**The mean nearest-neighbour distance of crystals that contain gallium: a screening study**

Which of 13 crystals that contain gallium has a mean nearest-neighbour distance of 2.061 Å, within 0.020 Å? The mean nearest-neighbour distance is calculated with PW91 in SIESTA 5.4.2, one candidate at a time. Known values of mean atomic mass for all candidates are given below.

```
candidate           mean atomic mass (u)
ZnGa2Se4 (I-4)                     74.39
Ga2SbAs (P-4m2)                    84.03
GaAs (zinc blende)                 72.32
GaAlP2 (P3m1)                      39.66
GaCu3 (P6_3/mmc)                   65.09
ScGaN2 (R-3m)                      35.67
Ga3AsP2 (Imm2)                     57.67
AlGaPN (P3m1)                      35.42
MgZnGa4O8 (F-43m)                  35.47
ScGaP2 (R-3m)                      44.16
AlGaO3 (R-3c)                      28.94
GaInN2 (P3m1)                      53.14
Sr6AlGaN6 (P-6)                    50.46
```

Earlier results for crystals that contain gallium show that a higher mean atomic mass mostly comes with a larger mean nearest-neighbour distance. This trend guides the choice of candidates.

The first candidate is GaCu3, with a calculated mean nearest-neighbour distance of 2.597 Å. The value lies above the target, so AlGaO3, whose mean atomic mass is lower at 28.94 u, is calculated next. It gives 1.870 Å. Linear estimation from the last two results places the target near a mean atomic mass of 38.44 u. The closest remaining candidate is GaAlP2, at 39.66 u, which gives 2.393 Å. Drawing a straight line through the two latest results gives a mean atomic mass of roughly 32.85 u. Among the candidates left, AlGaPN (35.42 u) is closest and gives 2.058 Å. The result agrees with the target of 2.061 Å within the tolerance. The search ends with this crystal.